At which biaxial strain in the (010) plane does ScNb2AlO8 (C222) have a mean nearest-neighbour distance of 2.0020 Å? Tolerance 0.0020 Å. Runs use PET-OMat-S in UPET. We can compute at 0, +1.2, +2.4 and +3.6 % and at no other settings.

Run 1, at 0 %, gives 1.9716 Å.

The result is too low. From physics, stretching a crystal usually moves its atoms apart. So the search goes to +2.4 %. It gives 2.0020 Å.

That is within the tolerance. We stop here.